**Finding the wanted minimum direct gap among crystals of space group P3m1**

We search 12 crystals of space group P3m1 for a minimum direct gap of 1.335 eV, with a tolerance of 0.100 eV. Candidates are calculated one by one using LAK in VASP 6.6.1. Before the calculations, each structure was relaxed using LDA. For guidance we use the mean atomic mass, which is known for all candidates:

| candidate | mean atomic mass (u) |
|---|---|
| Al3In3Sb5P | 88.77 |
| CaZrO3 | 35.86 |
| AlIn5As6 | 87.55 |
| MgZn3O4 | 35.56 |
| Ga7InN8 | 44.68 |
| Zn5HgS6 | 59.99 |
| Zn5HgSe6 | 83.44 |
| Al3Ga3Sb5P | 77.49 |
| GaAlSb2 | 85.06 |
| Ga7InSb8 | 98.56 |
| Zn2TeSe | 84.33 |
| GaAlN2 | 31.18 |

Earlier results for crystals of space group P3m1 suggest a rule. Those with a higher mean atomic mass mostly show a smaller minimum direct gap, and this steers the choice.

1. The first candidate is Ga7InSb8. Its minimum direct gap comes out as 0.311 eV.
2. Since the value is below the target, the next choice is Zn5HgSe6, whose mean atomic mass is lower at 83.44 u. The result is 1.322 eV.

The search ends with this crystal, which meets the target after two runs.